For In4SbAs3 (P-43m), the aim was to find the share of In replaced by Cd at which the distance to the site's neighbours came to 2.6956 Å, to within 0.0004 Å. This was done by calculations with revPBE+D3, using SIESTA 5.4.2. Only the settings 0, 6.25, 12.5 and 25 % were open to calculation.

At 25 %, the first calculation yielded 2.6940 Å.
The opening run sat at the limit of the available settings and fell short of the target. With every remaining setting lying on one side, 6.25 % followed and gave 2.6964 Å.
The last two runs, joined by a straight line, pointed to about 12.5 %. The next run was therefore made at 12.5 %, the nearest setting available, and gave 2.6955 Å.
This result met the target of 2.6956 Å within the tolerance, which ended the search after three runs.